Density of ZrNb3O8 (Cmmm) as a function of biaxial strain in the (010) plane

The question addressed is at which biaxial strain in the (010) plane the density of ZrNb3O8 (Cmmm) comes to 6.50 g/cm³, within 0.01 g/cm³. It is answered with r2SCAN calculations in VASP 6.6.1. Only the settings 0, +1.2, +2.4 and +3.6 % are available for runs.

The search is started at 0 %, where 6.60 g/cm³ is obtained. Because stretching a crystal usually lowers its density, and the value so far is too high, the search was moved to +2.4 %. A value of 6.40 g/cm³ was found. A straight line through the last two runs reaches the target at about +1.2 %. The nearest available setting, +1.2 %, gives 6.50 g/cm³. This lies within the tolerance of the target, and the search is stopped here.